Choosing the shear strain between [001] and [110] for a desired mean nearest-neighbour distance in CoSi2 (fluorite)

The target is a mean nearest-neighbour distance of 2.2858 Å for CoSi2 (fluorite), with a tolerance of 0.0010 Å, and the setting to be varied is the shear strain between [001] and [110]. The calculations are done with PET-MAD-S 1.6 in UPET. It should be kept in mind that the runs are restricted to the settings 0, +1.5, +3 and +4.5 %.

Starting at 0 %, the calculation returns 2.2990 Å. With the first run at an extreme setting and its value too high, all remaining choices lay on one side. Of these, +3 % was taken next. Its result was 2.2860 Å. This is within the tolerance, and the search ends here after two runs.